For InHgPSe (R3m), the minimum direct gap should reach 2.000 eV, within 0.006 eV. The task is to find the thickness of a film with (11-20) faces at which this happens. Each run is a HISS calculation in the unnamed plane-wave code. The crystal structures had been relaxed with HSE06 before these calculations. The calculations can only be done at 6.3, 8.4, 10.5 and 12.6 Å.

At 12.6 Å, the first run gives 1.666 eV. The first result, taken at the outermost setting, was under the target. The search can only move one way from there, so 10.5 Å followed, giving 1.760 eV.

The value moved toward the target, but it did not reach it. So I went further, to 8.4 Å. The result is 1.996 eV. This result is within the tolerance of the target. The search ends here.

The table below lists all runs described above, in the order they were made.

```
thickness (Å)  minimum direct gap (eV)
12.6                             1.666
10.5                             1.760
8.4                              1.996
```